### Finding the biaxial strain in the (100) plane that gives Ga2AsP (P-4m2) the wanted band gap

Let's find which biaxial strain in the (100) plane brings the band gap of Ga2AsP (P-4m2) to 0.63 eV, within 0.01 eV. The calculations use PW91 in SIESTA. We can only run the calculation at a fixed set of settings, namely -0.5, 0, +0.5 and +1 %.

So first we try 0 %. That gives 0.73 eV.

That's over the target, and a single run doesn't show the direction. So we try +0.5 %, and that gives 0.63 eV.

This result is within the tolerance, which ends the search.